The density of states near the Fermi level of Rb (bcc) was calculated with VASP at the TPSS level for several values of the share of Rb replaced by Na, until a value of 0.61 states/eV per atom was reached within 0.02 states/eV per atom. All calculations were performed on geometries previously relaxed with PBEsol. Runs can be performed only at the settings 0, 33.3, 66.7, 83.3 and 100 %, and no intermediate values are accessible.

The search was started at 83.3 %, where 0.55 states/eV per atom was found. The first result is below the target, so a second point at 100 % was calculated to find the direction of change. A value of 0.48 states/eV per atom was obtained. Linear estimation from the last two runs gives approximately 69 %. The calculation was therefore performed at 66.7 %, the nearest setting available, and gave 0.61 states/eV per atom. With this value, the target is reproduced within the tolerance, and the search was terminated.